## Search over pressure for a prescribed Fermi velocity in AlCo (CsCl type)

The aim is to find the pressure at which the Fermi velocity of AlCo (CsCl type) equals 3.19 ×10⁵ m/s to within 0.02 ×10⁵ m/s. Calculations were performed with PBE in VASP. The computed settings are restricted to 0, 5, 10, 15 and 20 GPa.

At 0 GPa, the first calculation yields 3.08 ×10⁵ m/s.

An end setting was used first and its value is too low. Only one side is left to search, and 5 GPa comes next, with 3.18 ×10⁵ m/s.

This value lies within the tolerance of the target, and the search stops here.